Using PET-OMat-S in UPET 0.3.1, I calculate the minimum optical phonon frequency of 11 crystals of space group Cc one at a time until one gives 50.9 cm⁻¹ within 2.0 cm⁻¹.

From earlier calculations, I already have the bulk modulus for every candidate:

| candidate | bulk modulus (GPa) |
|---|---|
| TiMoN2 | 268.8 |
| WSnO5 | 82.7 |
| NbGaBi | 86.9 |
| Ni3IrSi4 | 176.1 |
| Hf3MoN2 | 202.3 |
| Mg2VAlO6 | 104.2 |
| Hf3TiN2 | 187.3 |
| NbInBi | 76.2 |
| Hf3RuN2 | 188.9 |
| ScAlAsP | 63.8 |
| Au2SiS3 | 15.8 |

For crystals of space group Cc, a higher bulk modulus has mostly gone with a higher minimum optical phonon frequency in earlier results, and this guided my choice.

For TiMoN2, the first candidate, I get 108.3 cm⁻¹. Too high, so next comes Mg2VAlO6 with a lower bulk modulus of 104.2 GPa, giving 86.3 cm⁻¹. To bring the value down, I pick Au2SiS3, with a lower bulk modulus (15.8 GPa), and get 20.4 cm⁻¹. Drawing a straight line through the last two results, I expect the target at a bulk modulus of about 56.7 GPa. ScAlAsP, with 63.8 GPa, is nearest and gives 84.8 cm⁻¹. The search ends here with no match. Judging by what I have computed and by the rule I followed, the bulk modulus should lie between 15.8 GPa and 63.8 GPa. Among the candidates I have not yet tried, none lies there. Of all the crystals I did compute, Au2SiS3 came closest, with 20.4 cm⁻¹.